Selection among crystals of four elements by minimum direct gap

This section searches 11 crystals of four elements for a minimum direct gap of 0.38 eV within 0.07 eV, calculating one candidate at a time with PBE+D3 in SIESTA. The formation energy of each candidate is known from earlier calculations and is listed in the following table.

\begin{tabular}{lrr}
\hline
candidate & structure & formation energy (eV/atom) \\
\hline
Zn6TeSeS4 & R3 & -0.708 \\
Cd6TeSeS4 & R3 & -0.638 \\
Cd5HgSe4S2 & P3m1 & -0.597 \\
AlGa4SbAs4 & I-4m2 & -0.338 \\
Cd3HgTeS3 & Cm & -0.540 \\
AgAuIBr & P3m1 & -0.264 \\
Al8Te3Se3S2 & Pm & -0.621 \\
AlGaInAs3 & Cm & -0.358 \\
Mg2SiGeN4 & Pc & -1.075 \\
MgZnCd2S4 & P222\_1 & -0.971 \\
Ba3In2Se3O3 & Imm2 & -1.744 \\
\hline
\end{tabular}

Earlier results for crystals of four elements show that those with a higher formation energy mostly have a smaller minimum direct gap. This guides the choice of the next candidate.

AlGa4SbAs4 is calculated first and gives 0.29 eV.

Being below the target, the result points to a crystal with a lower formation energy. For AlGaInAs3, with -0.358 eV/atom, the calculation gives 0.28 eV.

Contrary to expectation, the calculation for AlGaInAs3 moves the result away from the target. The formation energy is therefore not decisive by itself. The search is continued. Being below the target, the result points to a crystal with a lower formation energy. For Cd3HgTeS3, with -0.540 eV/atom, the calculation gives 0.21 eV.

The rule of thumb fails for Cd3HgTeS3, whose result moved away from the target. Factors other than the formation energy evidently contribute, and further candidates are examined. Being below the target, the result points to a crystal with a lower formation energy. For Al8Te3Se3S2, with -0.621 eV/atom, the calculation gives 1.03 eV.

The result exceeds the target. The next candidate is therefore Cd5HgSe4S2, whose formation energy is higher at -0.597 eV/atom. Its result is 0.40 eV.

With this result the search among the crystals is complete, after five runs.